## Worked example: the pressure at which TaNbCN (P3m1) reaches a given mean nearest-neighbour distance

We wish to know the pressure at which the mean nearest-neighbour distance of TaNbCN (P3m1) comes to 2.182 Å, give or take 0.001 Å. Calculations with PBEsol, carried out in GPAW, will settle the question. Only the settings 0, 2.5, 5 and 7.5 GPa can be computed. Intermediate values are not available.

Starting at 0 GPa, the result is 2.197 Å. Our value is too high at this stage. Since pressure usually brings the atoms closer together, the next setting to try is 2.5 GPa, and it gives 2.192 Å. From a linear estimate, about 7.5 GPa should hit the target. The closest available setting is 7.5 GPa, and its result is 2.182 Å. We are within the tolerance, so the search is complete.

All of the calculations discussed so far are summarised below, in the order in which they were made.

| pressure (GPa) | mean nearest-neighbour distance (Å) |
|---|---|
| 0 | 2.197 |
| 2.5 | 2.192 |
| 7.5 | 2.182 |